Which of the films that contain zinc has the wanted ionisation energy

The question was which of these 12 films that contain zinc has an ionisation energy of 6.204 eV, give or take 0.070 eV. I ran the candidates one by one with PBEsol in GPAW 26.7.0. All crystal structures come from an earlier relaxation with PBE.

Earlier calculations give the band gap for each candidate:

| candidate | crystal structure | film | band gap (eV) |
|---|---|---|---|
| ZnTe(110) | zinc blende | 6.5 Å | 1.738 |
| Na2ZnSnSb2(100) | – | 9 Å, Sn at the surface | 0.240 |
| MgZn2SeS2(11-20) | P3m1 | 7.9 Å | 2.374 |
| Zn3Be3Se2S4(010) | Cm | 11.2 Å | 2.879 |
| Zn2Cd2Hg2Te3Se3(010) | – | 9 Å, Se at the surface | 0.849 |
| InGaZnO4(11-20) | R3m | 8.4 Å | 1.230 |
| Zn4TeS3(10-10) | – | 13 Å, Te at the surface | 0.730 |
| ZnS(11-20) | wurtzite | 5.8 Å | 2.669 |
| ZnHgBiBr(11-20) | P3m1 | 7.0 Å | 0.651 |
| ZnCdHgSe3(11-20) | P3m1 | 6.4 Å | 1.252 |
| ZnWO4(001) | P2/c | 10.0 Å | 3.043 |
| HgZnTe2(11-20) | P3m1 | 4.5 Å | 2.023 |

For films that contain zinc, earlier results show a clear trend. A larger band gap usually means a higher ionisation energy. So I picked candidates with that in mind.

1. The first candidate was MgZn2SeS2(11-20). Its ionisation energy came out at 6.111 eV.
2. The value was too low, so the next candidate needed a larger band gap. Zn3Be3Se2S4(010) has 2.879 eV. Its result was 6.187 eV.

This one fits, so I stopped here.